**Tuning BiTe (zinc blende) to a wanted pressure by varying the volume per atom**

We want the volume per atom at which BiTe (zinc blende) has a pressure of 0.0 GPa, give or take 0.2 GPa. The runs below use PBEsol in the unnamed plane-wave code. You can't pick an arbitrary value here. Runs are possible only at 42.677, 43.341, 44.244, 45.148, 46.05 and 47.547 Å³.

I started at 43.341 Å³, which gives 1.4 GPa. At this point the result is too high. The physics helps here: a smaller volume means a higher pressure. So 46.05 Å³ is the sensible next step, and it returns −0.6 GPa. A straight line through the last two runs reaches the target at about 45.24 Å³. The nearest available setting is 45.148 Å³, which gives 0.0 GPa. The result is within the tolerance around the target, which ends the search after three runs.